Calculations with PET-OMat-S in UPET are made, one candidate after another, to find which of 12 crystals of space group I4mm reaches a Debye temperature of 242.05 K within 10.00 K.

The mean atomic mass is already known for each candidate and is listed below:

```
candidate   mean atomic mass (u)
TaW2Si3Ge3                    95
YInAg                        104
NbW2Si3Ge3                    85
ScAlGaN3                      31
Hf2Ti2NbN5                    62
HfTaNbC3                      81
VW2Si5Ge                      70
FeCoPt                       103
VW2Si3Ge3                     80
Fe2CoPd2                      77
Cs2NiBrCl5                    65
Cu2AgAuSn2                   112
```

Within crystals of space group I4mm, earlier calculations show that a lower Debye temperature mostly accompanies a higher mean atomic mass. Candidates are chosen with this in mind.

For VW2Si5Ge, the first candidate, the calculation yields 564.12 K.

This is too high, so a crystal with a higher mean atomic mass is taken next: YInAg, whose mean atomic mass is 104 u. It gives 203.08 K.

According to a linear estimate, a mean atomic mass of approximately 100 u should meet the target. The nearest of the remaining crystals is FeCoPt, whose mean atomic mass is 103 u, and the calculation gives 248.79 K.

For FeCoPt the result, 248.79 K, is within the required tolerance. The search is complete after three runs.